**The degree of spin polarisation near the Fermi level across crystals that contain mercury and how to hit a target**

Using the unnamed code with r2SCAN, we calculate the degree of spin polarisation near the Fermi level of 10 crystals that contain mercury one at a time until one comes within 3 % of 19 %. All calculations start from structures that had already been relaxed with PBE.

Each candidate's mean atomic mass is known in advance, as the following table shows.

| candidate | mean atomic mass (u) |
|---|---|
| FeHgPt2 (P4/mmm) | 161.65 |
| GdZnHgPt (F-43m) | 154.57 |
| Mn2Co4HgGe (R-3m) | 77.35 |
| Ba2MnHgS4 (P4/mmm) | 82.30 |
| Mn2Ni4HgGe (R-3m) | 77.23 |
| GdAgHgPt (F-43m) | 165.20 |
| GdCdHgPt (F-43m) | 166.33 |
| Cu2HgSiO4 (P-3m1) | 52.47 |
| Mn2Fe4HgGe (R-3m) | 75.81 |
| Mn2HgIr4Ge (R-3m) | 144.00 |

Looking at earlier results for crystals that contain mercury, a higher mean atomic mass usually comes with a lower degree of spin polarisation near the Fermi level. The search makes use of this. Starting with Cu2HgSiO4, the calculation gives 69 %. That is too high, so we turn to a crystal with a higher mean atomic mass: Mn2HgIr4Ge, whose mean atomic mass is 144.00 u. It gives 68 %. Since the result is above the target, the next candidate should have a higher mean atomic mass. We pick GdAgHgPt (165.20 u), which gives 20 %. That makes it the crystal the search was after, and it ends after three runs.